## Finding the biaxial strain in the (0001) plane that gives TiReSe2S2 (P-6m2) a chosen density of states near the Fermi level

I want to find the biaxial strain in the (0001) plane at which TiReSe2S2 (P-6m2) has a density of states near the Fermi level of 0.719 states/eV per atom, within 0.007 states/eV per atom. For this I use PBE+D3(BJ) in GPAW. I can only run the calculation at -2.25, -1.5, -0.75 and 0 %, so I will restrict the search to these settings.

I begin at 0 %, which gives 0.682 states/eV per atom. Since the first run sat at the edge of the range and fell short, I can only move in one direction. I take -0.75 % and obtain 0.718 states/eV per atom. The result lies within the tolerance of the target, so I am done after two runs.